# Target volume per atom for WAs2O7 (P2_1/c): a search over biaxial strain in the (010) plane

Question: what biaxial strain in the (010) plane gives WAs2O7 (P2_1/c) a volume per atom of 13.803 Å³, within 0.010 Å³? The runs below use LDA as implemented in VASP. Runs are available at 0, +0.8, +1.6 and +2.4 % and at no other settings.

I start at +2.4 % and obtain 13.878 Å³.

My current result is too high, and stretching a crystal usually gives it more volume. I therefore chose +0.8 % and obtained 13.672 Å³.

Fitting a straight line to the last two runs, I expect the target near +1.82 %. The run at +1.6 %, the nearest option, gives 13.798 Å³.

The value is close enough to 13.803 Å³, so I end the search after three runs.